Using LDA in SIESTA, we calculate the formation energy of 14 crystals of space group P4mm one by one until one reaches -0.4872 eV/atom, within 0.1000 eV/atom. Values of the mean nearest-neighbour distance for all candidates, known from earlier calculations, are given here.

```
candidate,mean nearest-neighbour distance (Å)
Ag2Au3Pt,2.81
Al2BiSb,2.79
MgTiO3,1.87
Cu3Ag3Au2,2.62
AlCoCuW,2.44
SrTaNO2,2.09
MgV3Cu3Pd,2.54
BaTaNO2,2.13
Zn3Ag3Au2,2.69
Sc2CuAg,2.73
CaTaNO2,2.02
Al3NiPtRh,2.52
WSiGe,2.61
Li2Be2SiS,2.35
```

For crystals of space group P4mm, previous results suggest a simple guide: where the mean nearest-neighbour distance is larger, the formation energy is mostly higher as well. The candidates are picked with this in mind.

The first candidate is WSiGe, with a formation energy of -0.1936 eV/atom. Because this is too high, we try MgV3Cu3Pd, which has a smaller mean nearest-neighbour distance (2.54 Å), and obtain 0.0866 eV/atom. The result for MgV3Cu3Pd moved away from the target, against the rule of thumb, so the mean nearest-neighbour distance is not all that counts. The search continues. Since the result lies above the target, we turn to a crystal with a smaller mean nearest-neighbour distance. This is AlCoCuW, at 2.44 Å, and it gives 0.0055 eV/atom. Since the result lies above the target, we turn to a crystal with a smaller mean nearest-neighbour distance. This is Li2Be2SiS, at 2.35 Å, and it gives -0.4534 eV/atom. With this result the search is complete, and this is the crystal that was looked for.